Screening point defects in crystals that contain zinc by their maximum gap near the Fermi level

Which of these 10 point defects in crystals that contain zinc has a maximum gap near the Fermi level of 1.10 eV, within 0.07 eV? The maximum gap near the Fermi level is calculated for one candidate at a time with PBEsol in the unnamed plane-wave code.

Earlier calculations give the distance to the site's neighbours for each candidate:

| candidate | crystal structure | defect | mean distance to neighbours (Å) |
|---|---|---|---|
| ZnTe | P6_422 | Se-doped, cell of 24 atoms | 2.5185 |
| ZnCdSeS | R3m | Ga-doped, cell of 32 atoms | 2.4505 |
| SrCaZn4P4 | C2/m | Al-doped, cell of 30 atoms | 2.3897 |
| ZnGeO3 | Pnma | Si-doped, cell of 40 atoms | 1.8264 |
| MgZn4Se4S | R3m | B-doped, cell of 30 atoms | 2.0219 |
| ZnGa2O4 | spinel | Bi-doped, cell of 28 atoms | 2.1996 |
| MgZn2O3 | Pmm2 | 6.25% Ag | 2.1979 |
| Zn2PN3 | Cmc2_1 | Sn-doped, cell of 36 atoms | 2.0139 |
| ZnGeP2 | I-42d | Ga-doped, cell of 40 atoms | 2.3639 |
| Cu2ZnSnS4 | I-4 | Se-doped, cell of 40 atoms | 2.4683 |

We can use a trend seen before in point defects in crystals that contain zinc: a larger distance to the site's neighbours mostly comes with a smaller maximum gap near the Fermi level. It points to the next candidate. We start with Se-doped ZnTe and get 0.40 eV. The result is too low. We move to Ga-doped ZnGeP2, whose distance to the site's neighbours is smaller at 2.3639 Å, and get 1.06 eV. That matches 1.10 eV within the tolerance, so this is our crystal.